A target minimum optical phonon frequency of 87.1 cm⁻¹ for LiInO (P4/mmm), within 0.7 cm⁻¹, is approached by varying the biaxial strain in the (001) plane, with each run computed using r2SCAN in the unnamed code. Calculations were restricted to 0, +0.5, +1 and +1.5 %.

A value of 81.9 cm⁻¹ results from the initial calculation at +1 %.

Being too low, this value is followed by a second run at +0.5 %, which is needed to determine the direction of change and gives 86.8 cm⁻¹. With this value, the target of 87.1 cm⁻¹ is reached within the tolerance after two runs, and the search was stopped.